Which biaxial strain in the (110) plane brings the in-plane stress of GaAs (zinc blende) to -0.9 GPa, within 0.2 GPa? Calculations with GFN1-xTB in tblite can answer this. The available settings are limited to -1.5, -0.75, +0.75 and +1.5 %, so the answer has to be taken from among these.

At +0.75 %, the calculation gives 0.8 GPa.

Because more stretching needs more tensile stress, and the current value is too high, the appropriate next step is -1.5 %. The run there gives -1.7 GPa.

Linearly, the target would be reached at about -0.78 %. The nearest setting available is -0.75 %, and it yields -0.8 GPa.

This meets the target within the tolerance. The search is complete after three runs.